Finding a crystal with a set volume per atom among crystals that contain oxygen

The task is to find which of 12 crystals that contain oxygen has a volume per atom of 11.737 Å³, within 0.200 Å³. The volume per atom is calculated for one candidate at a time, with rigid-ion Morse in LAMMPS 22 Jul 2025. The following table gives the mean atomic mass of each candidate, known beforehand.

```
candidate          mean atomic mass (u)
TiGeO4 (P-3m1)                    30.75
MgTiO3 (C2/c)                     24.03
MgZrTiO5 (Amm2)                   30.42
SiO2 (P6_222)                     20.03
Sr2ZrSnO6 (Amm2)                  48.12
Al2O3 (R-3c)                      20.39
ZnGe3O7 (C2)                      35.93
BaSrZrSnO6 (P4mm)                 53.09
BaGeO3 (P6_3/mmc)                 51.59
MgZnO2 (Pmc2_1)                   30.42
Mg3Zn5O8 (P3m1)                   32.99
TiSiO4 (Pmn2_1)                   23.32
```

For crystals that contain oxygen, earlier results link mean atomic mass and volume per atom. A higher value of one mostly comes with a higher value of the other. The choice of candidates follows this.

Candidate 1 is Al2O3, with a volume per atom of 8.337 Å³.

The result is too low. So the search turns to a higher mean atomic mass. The choice is Mg3Zn5O8, at 32.99 u. Its result is 11.789 Å³.

The result matches the target of 11.737 Å³ within the tolerance. The search ends with this crystal.